## Identifying a crystal of specified static permittivity among crystals of space group P31m

Calculations with PBEsol, performed in the unnamed code for one candidate at a time, are used to find which of 10 crystals of space group P31m has a static permittivity of 12.30 to within 0.20. Earlier calculations provide the minimum direct gap for every candidate, as given in the following table.

```
candidate,minimum direct gap (eV)
Ga6PN5,1.30
Al6AsN5,2.77
Al5GaN6,3.70
Al6PN5,3.14
B6PN5,3.40
Sc3AlIn2N6,1.92
Al5InAs6,1.47
Mg3Zn2CdSe3S3,1.74
Mg5CdTe6,2.06
Be5CdTe6,2.31
```

Earlier results for crystals of space group P31m show that those with a larger minimum direct gap mostly have a lower static permittivity. This guides the choice of candidates. The search begins with B6PN5, which gives 7.74. Since the result is too low, the search moves to a smaller minimum direct gap. The candidate Al5InAs6, whose minimum direct gap is 1.47 eV, gives 12.25. The search among the crystals is therefore complete, with this crystal meeting the target of 12.30.